### A search of films with (111) faces for a prescribed surface energy

The target is a surface energy of 2.05 J/m², with a tolerance of 0.08 J/m², and the candidates are 15 films with (111) faces. Their surface energy is calculated individually with PET-OMat-S in UPET.

Values of the mean nearest-neighbour distance are available for every candidate from prior calculations. They are given in the table.

```
candidate,crystal structure,film,mean nearest-neighbour distance (Å)
Mg2Sn(111),antifluorite,3.9 Å,2.880
CeAl3(111),Cu3Au type,5.0 Å,2.866
TiPt3(111),Cu3Au type,9.0 Å,2.658
Rb2S(111),antifluorite,4.5 Å,3.399
Rb2TiCl6(111),Fm-3m,5.9 Å,2.603
Ag(111),fcc,12.0 Å,2.926
Co(111),fcc,16.1 Å,2.461
SrF2(111),fluorite,16.9 Å,2.526
FeNi3(111),Cu3Au type,8.1 Å,2.455
VPt3(111),Cu3Au type,13.6 Å,2.693
AlCu3(111),Cu3Au type,8.5 Å,2.578
Ba2Si(111),antifluorite,4.6 Å,3.528
Cu2O(111),Pn-3m,4.9 Å,1.842
TiAl3(111),Cu3Au type,11.4 Å,2.741
Ti2Ni(111),antifluorite,16.7 Å,2.508
```

For films with (111) faces, previous calculations indicate that the surface energy is mostly lower where the mean nearest-neighbour distance is larger. The candidates are selected on this basis.

For VPt3(111), the first candidate, the calculation gives 1.56 J/m². This is too low, so a crystal with a smaller mean nearest-neighbour distance is taken next: FeNi3(111), with a mean nearest-neighbour distance of 2.455 Å. It gives 2.09 J/m². With this result the search among the crystals is complete, after two runs.